## Screening films with (11-20) faces for a target electron affinity

Out of 8 films with (11-20) faces, the goal is one with an electron affinity of 3.773 eV, within 0.090 eV. Candidates are calculated one after another with HSE06@PBE in GPAW. Before these calculations, the structures had been relaxed with a different method, PBE.

Previous calculations have already provided the band gap of all candidates, as shown here:

```
candidate            crystal structure                    film  band gap (eV)
Ga2PN(11-20)                         –   8 Å, N at the surface           1.81
Pb2TeS(11-20)                     R-3m                   8.9 Å           1.77
CsKBr2(11-20)                     R-3m                   9.9 Å           4.88
Al2Ga2BiSbP2(11-20)                  –  8 Å, Bi at the surface           1.60
K3BrCl2(11-20)                   P-6m2                   4.5 Å           5.70
Mg2PCl(11-20)                     P3m1                   7.9 Å           2.29
Al5B5Sb2N8(11-20)                    –  7 Å, Sb at the surface           1.84
GeSnTeS(11-20)                     R3m                   8.3 Å           1.41
```

A rule of thumb from earlier work on films with (11-20) faces: where the band gap is larger, the electron affinity is mostly smaller. This guides the choice here.

I started with K3BrCl2(11-20), which gives 1.587 eV.

The result is below the target, so I moved to a crystal with a smaller band gap, namely Al5B5Sb2N8(11-20) (1.84 eV). That gives 3.586 eV.

Drawing a straight line through the last two points, the target sits near a band gap of 1.48 eV. The closest remaining crystal is GeSnTeS(11-20), at 1.41 eV, which gives 3.740 eV.

So this crystal is the one, found after three runs.